### ScSbTe2Se (R3m): setting the volume per atom by means of biaxial strain in the (0001) plane

The biaxial strain in the (0001) plane is varied until the volume per atom of ScSbTe2Se (R3m) equals 27.570 Å³ to within 0.070 Å³. Each run is a calculation with PBE+D3(BJ) in the unnamed code. Calculations are available only at the following settings: -3, -2, -1 and 0 %.

The first run, at −1 %, gives 27.392 Å³. The present value is too low. As stretching a crystal usually gives it more volume, the appropriate next setting is 0 %. The calculation at this setting gives 27.738 Å³. No available setting reproduces 27.570 Å³ within the tolerance. The neighbouring settings −1 % and 0 % bracket the target, and the better of them, 0 %, gives 27.738 Å³. A straight line through both results reaches the target at approximately −0.5 %.